The aim is to find which of 10 crystals of space group R3 has a minimum optical phonon frequency of 38.9 cm⁻¹, to within 5.0 cm⁻¹. The minimum optical phonon frequency is calculated with PET-MAD-S 1.6+D3(BJ) in UPET, one candidate at a time.

The mean atomic mass of each candidate is already known and is listed below.

```
candidate   mean atomic mass (u)
Na2ZrMoO6                  32.91
Ga3In3WO12                 48.92
Si3Ge3N8                   29.59
NaLiZrMoO6                 31.31
ScSbI6                    116.01
Hg3SeS2                   124.14
BiSbI6                    136.52
Ru4Si3Ge                   70.15
Sc3Ga3WO12                 37.89
Al3Ga3WO12                 35.05
```

Earlier results for crystals of space group R3 show that those with a higher mean atomic mass mostly have a lower minimum optical phonon frequency. This trend, which holds for crystals of space group R3, guides the choice of candidates. The first candidate is Si3Ge3N8, with a minimum optical phonon frequency of 176.4 cm⁻¹. Since the result exceeds the target, BiSbI6 is chosen next for its higher mean atomic mass of 136.52 u. Its value is 38.3 cm⁻¹. The crystal sought has therefore been found, after two runs.